# Finding the strain along [100] under uniaxial stress that gives ZnHgO2 (Cmmm) the wanted density

The question here is what strain along [100] under uniaxial stress brings the density of ZnHgO2 (Cmmm) to 7.77 g/cm³, to within 0.01 g/cm³. Calculations with PBE in GPAW answer it. For this check, the available settings are 0, +1.2, +2.4 and +3.6 %, so the answer has to come from one of those.

At +3.6 % the result is 7.69 g/cm³.

The value so far is too low. Since stretching a crystal usually lowers its density, the next run goes to +1.2 %, which gives 7.77 g/cm³.

Good enough. The search ends here, after two runs in total.